### On the uniaxial strain along z at which MgS (rock salt) attains a set energy above the undeformed crystal

The uniaxial strain along z is to be found at which MgS (rock salt) has an energy above the undeformed crystal of 5.9 meV/atom, within 0.4 meV/atom. Calculations are done with r2SCAN in the unnamed plane-wave code. No settings other than -3, -2.5, -2, -1.5, -1 and -0.5 % are available for runs.

A first run at -0.5 % gives 0.2 meV/atom. The value so far is too low. Since the energy rises as the crystal is deformed further, -2 % was run next. It gave 3.6 meV/atom.

The direction was right, the step too short. The next run, at -2.5 %, gives 5.8 meV/atom. This is close enough to the target. The search was completed in three runs.

A summary of every run is given below, in the order of execution.

| strain (%) | energy above the undeformed crystal (meV/atom) |
|---|---|
| -0.5 | 0.2 |
| -2 | 3.6 |
| -2.5 | 5.8 |